For In3Ru (P4_2/mnm), we seek the pressure at which the volume per atom comes to 20.29 Å³ within 0.10 Å³, using PBEsol calculations in the unnamed plane-wave code. Calculations are available only at -2, -1, 0, 7.5 and 10 GPa, so the answer must be chosen from these settings.

At 0 GPa, the starting point, the result is 22.05 Å³.

Because pressure lowers the volume per atom, a value that is too high calls for a move to 10 GPa. That setting gives 20.24 Å³.

The target of 20.29 Å³ is thereby reached within the tolerance, after two runs in total.

By interpolation, a value of precisely 20.29 Å³ is expected near 9.72 GPa.